Using VASP at the PBE level, we search for the strain along [001] under uniaxial stress at which the minimum direct gap of NaHO (P2_1/m) equals 2.881 eV within 0.005 eV. Calculations could be carried out only at -1.6, -0.8, 0, +0.8 and +1.6 %.

An initial calculation at 0 % yields 2.852 eV. The result falls short of the target. As the direction of the dependence is not yet known, a further run at -1.6 % is performed, yielding 2.907 eV. A linear estimate based on the last two runs places the target near -0.84 %. The closest available setting is -0.8 %, which yields 2.882 eV. The result agrees with the target of 2.881 eV within the tolerance, which concludes the search.